The aim is to find the thickness of a film with (001) faces at which MnAu2 (I4/mmm) has a net spin moment per atom of 1.489 μB, to within 0.006 μB. I use PBEsol in VASP. The settings I can compute are limited to 4.3, 8.6, 12.9 and 17.2 Å.

At 12.9 Å, the result is 1.377 μB.

Too low so far. I probe 4.3 Å to see which way the value moves, and obtain 1.489 μB. That is within the tolerance, so the search ends here.